Solving for the biaxial strain in the (0001) plane at which La5YO9 (P3m1) reaches a target minimum direct gap

We seek the biaxial strain in the (0001) plane at which La5YO9 (P3m1) has a minimum direct gap of 3.911 eV, within 0.005 eV. The calculations use PBE in VASP 6.6.1. The available settings are -2.4, -1.2, 0, +1.2 and +2.4 %. No others can be used.

At 0 %, the first run yields 3.887 eV. The value is too low. With one run, the direction is unclear. We add a run at -2.4 %, with result 3.912 eV. The target of 3.911 eV is met within the tolerance. The search stops here.